Which of 10 crystals that contain bismuth has a band gap of 1.6 eV, to within 0.1 eV? We calculate the band gap for one candidate at a time, using PBE in FLEUR MaX-R8.1. A separate method, PBE+D3(BJ), was used to relax the crystal structures before these calculations were run.

The table below lists the mean atomic mass of each candidate, which is already known.

| candidate | mean atomic mass (u) |
|---|---|
| Bi4Sb4Te3Se3S6 (Pm) | 106.75 |
| CuBiCl4 (C2/m) | 69.05 |
| BiTe (P-3m1) | 168.29 |
| BiSe (P-3m1) | 143.98 |
| BiSbTe3 (C2/m) | 142.71 |
| AuBiO2 (P4mm) | 109.49 |
| Bi2Se3 (R-3m) | 130.97 |
| Bi2Sb2Se3S3 (Cm) | 99.46 |
| LiBiBr4 (C2/m) | 89.26 |
| BiIO (P4/nmm) | 117.29 |

We can use earlier results for crystals that contain bismuth here: those with a higher mean atomic mass mostly have a smaller band gap, so this guides the choice. Our first calculation is for LiBiBr4, and it gives 2.4 eV. That is too high, so we pick a crystal with a higher mean atomic mass: BiIO, whose mean atomic mass is 117.29 u. It gives 1.6 eV. That falls within the tolerance, so the search among the crystals is complete.